### Tuning the density of Ga3InSb2As2 (Pm) by biaxial strain in the (001) plane

The aim is to find the biaxial strain in the (001) plane at which Ga3InSb2As2 (Pm) has a density of 5.763 g/cm³ to within 0.010 g/cm³. Each run is a PBEsol calculation in VASP. No settings other than -3, -2, -1 and 0 % can be run.

The search begins at 0 %, with a result of 5.532 g/cm³. The value so far is too low. Since stretching a crystal usually lowers its density, the next run uses -1 %, which gives 5.608 g/cm³.

A linear estimate from the last two points gives about -3.0 %. The closest setting available, -3 %, gives 5.761 g/cm³. With the result this close to 5.763 g/cm³, within the tolerance, no further runs are needed. The search took three runs.